# Progress on a search of crystals that contain boron by minimum direct gap

Using GLLB-SC in GPAW 26.7.0, we calculate the minimum direct gap of 8 crystals that contain boron one at a time until we find one at 4.7 eV, within 0.2 eV. Before these calculations, the structures had already been relaxed with r2SCAN+D3(BJ).

The candidates and their known mean atomic mass are listed in the table.

```
candidate,structure,mean atomic mass (u)
B4PN3,R-3m,14.5
AlBAs2,Pmm2,46.9
AlB7N8,Cm,13.4
AlBN2,Pmm2,16.5
BPS4,I222,28.3
AlB7N8,P-6m2,13.4
AlB6N7,Fmm2,13.6
B2PN,P-6m2,16.7
```

Within crystals that contain boron, earlier results link a higher mean atomic mass to a smaller minimum direct gap in most cases. This relation shapes the choice of candidates. The search begins with AlB6N7, with a minimum direct gap of 6.3 eV. Too high. We therefore moved to a higher mean atomic mass and took B2PN, with 16.7 u. It yields 0.7 eV. A straight line through the last two results puts the target at a mean atomic mass of about 14.5 u. Of the remaining candidates, B4PN3 (14.5 u) comes nearest, and it gives 4.7 eV. The result lies close enough to 4.7 eV, which makes this crystal the one we wanted. The search ended after three runs.